Which of 14 crystals that contain magnesium has a formation energy of −1.0133 eV/atom, within 0.0800 eV/atom? The formation energy is calculated for one candidate at a time with PBEsol in the unnamed code. Earlier calculations provide these values of the mean nearest-neighbour distance:

\begin{tabular}{lrr}
\hline
candidate & structure & mean nearest-neighbour distance (Å) \\
\hline
Mg3Cu3As4 & P-43m & 2.487 \\
MgMoF6 & R-3 & 1.954 \\
Mg3GaN & Pm-3m & 2.307 \\
Mg2Cd2TeSe3 & R3m & 2.611 \\
Ca5MgSe6 & Cm & 2.710 \\
MgZnCd2S4 & Pm & 2.406 \\
MgAuBi & P4/nmm & 2.854 \\
MgCd4Te4Se & R3m & 2.749 \\
MgSiN2 & R-3m & 1.985 \\
Mg3Sn & P6\_3/mmc & 3.134 \\
LiMg4B3N6 & Im-3m & 1.666 \\
MgWSe4 & P2/c & 2.454 \\
Mg6TeSeO12 & R-3 & 1.914 \\
MgZn3SeS3 & R3m & 2.360 \\
\hline
\end{tabular}

For crystals that contain magnesium, the mean nearest-neighbour distance and the formation energy mostly rise together. Earlier results show this. The choice of the next candidate follows it.

The search starts with Mg3Cu3As4. The result is −0.1427 eV/atom. This is too high. A crystal with a smaller mean nearest-neighbour distance is next: MgMoF6, with 1.954 Å. It gives −2.8292 eV/atom. A straight line through the last two results puts the target at a mean nearest-neighbour distance of about 2.314 Å. Of the candidates left, Mg3GaN comes nearest, with 2.307 Å. It gives −0.4122 eV/atom. Above the target. The search turns to MgSiN2, whose mean nearest-neighbour distance is 1.985 Å, a smaller value. Its result is −1.0627 eV/atom. That is close enough to −1.0133 eV/atom. This crystal is the one looked for.